The objective was a substitution energy of 0.664 eV, within 0.050 eV, from one of 13 iodine-doped crystals that contain selenium. Candidates were calculated one after another in GPAW with PBE+D3(BJ).

The table below records the distance to the site's neighbours of each candidate, as obtained in earlier calculations.

\begin{tabular}{lrrr}
\hline
candidate & crystal structure & defect & mean distance to neighbours (Å) \\
\hline
Sn4Se3S5 & Cm & I-doped, cell of 24 atoms & 3.0328 \\
Ga2TeSe & R3m & I-doped, −1\% biaxial strain in the (0001) plane, cell of 28 atoms & 2.7908 \\
WMoTeSe3 & P3m1 & I-doped, cell of 36 atoms & 2.7860 \\
TaSn2SeS5 & P3m1 & I-doped, cell of 36 atoms & 2.9269 \\
Ga4TeSe2S & P3m1 & I-doped, cell of 32 atoms & 2.7746 \\
HfSnSe4 & P-3m1 & I-doped, cell of 24 atoms & 2.9553 \\
Se & P3\_121 & I-doped, cell of 27 atoms & 2.8305 \\
TaSnSe4 & P-3m1 & I-doped, cell of 24 atoms & 3.0140 \\
Sn3Se4S2 & Cm & I-doped, cell of 27 atoms & 3.0537 \\
Al4TeSe2S & P3m1 & I-doped, cell of 32 atoms & 2.8527 \\
MoSeS & Pm & I-doped, cell of 24 atoms & 2.7684 \\
TaMoSe4 & P-6m2 & I-doped, cell of 24 atoms & 2.7445 \\
WTeSe & P-6m2 & I-doped, cell of 24 atoms & 2.7903 \\
\hline
\end{tabular}

The candidates were ordered using a trend found in earlier results for iodine-doped crystals that contain selenium: those with a larger distance to the site's neighbours mostly had a lower substitution energy.

Run one was done for I-doped TaSn2SeS5 and gave 0.217 eV. With the result too low, the search moved to a smaller distance to the site's neighbours: I-doped Se (2.8305 Å), which gave 0.644 eV. With 0.644 eV, I-doped Se was within tolerance, and the search ended after two runs.